**Which biaxial strain in the (001) plane brings the volume per atom of Mg4CdO5 (I-4m2) to a set value?**

For Mg4CdO5 (I-4m2), find the biaxial strain in the (001) plane that gives a volume per atom of 12.885 Å³, to within 0.010 Å³. You compute each setting with PET-OMat-S in UPET. You can run the calculation only at -2.4, -1.6, -0.8 and 0 %.

You start at -1.6 % and obtain 12.981 Å³.

The current value is too high. From physics we know that stretching a crystal usually gives it more volume, so -2.4 % is the sensible next choice. It yields 12.891 Å³.

With this result the search is complete.